Here the goal is an effective electron mass of 0.14 mₑ, to within 0.02 mₑ, and the candidates are 9 crystals of space group Cmc2_1. Using r2SCAN in the unnamed code, we calculate them one at a time. From previous calculations, the candidates have these values of band gap:

| candidate | band gap (eV) |
|---|---|
| Ge2As2O | 1.064 |
| SrZnF4 | 5.139 |
| Ag2SiSe3 | 0.960 |
| Ge2N2O | 3.394 |
| Al3BN4 | 4.388 |
| Zn2GaNO2 | 1.573 |
| Si2Ge3Sn | 0.486 |
| Sr2ZnAsP | 0.907 |
| Li2SiO3 | 6.066 |

Previous results give us a rule of thumb for crystals of space group Cmc2_1. When their band gap is larger, their effective electron mass is mostly larger too, and this guides the choice.

Zn2GaNO2 goes first, and its effective electron mass comes out at 0.18 mₑ. The value lies above the target. A crystal with a smaller band gap should help, so Ge2As2O (1.064 eV) is next, giving 0.34 mₑ. Contrary to the rule of thumb, Ge2As2O takes us further from the target. The band gap is clearly not the whole story, but the search continues. Since the value is too high, we move to Si2Ge3Sn, which has a smaller band gap (0.486 eV). The result is 0.13 mₑ. This crystal fits the target of 0.14 mₑ, and the search ends here.